**How the pressure can be chosen to give Na2S (antifluorite) a set band gap**

Using LDA (VWN) in FLEUR, we search for the pressure at which the band gap of Na2S (antifluorite) equals 2.99 eV to within 0.03 eV. The crystal structures used here had been relaxed beforehand with PBEsol. The calculations, however, can be carried out only at 0, 2, 4 and 8 GPa, so any answer has to come from among these settings.

Our first run is made at 0 GPa and returns 2.32 eV.
The first run was made at one end of the range of settings, and its value came out too low. Only settings on one side of it are left to try, so we turn next to 2 GPa, which gives 2.52 eV.
If we draw a straight line through the last two results, it meets the target at roughly 6.7 GPa. We therefore run at 8 GPa, the closest setting available, and obtain 2.97 eV.
That falls within the tolerance, so no further runs are needed, and the search is complete after three runs.

All of the runs described above appear in the table below, which keeps them in the order in which they were made.

| pressure (GPa) | band gap (eV) |
|---|---|
| 0 | 2.32 |
| 2 | 2.52 |
| 8 | 2.97 |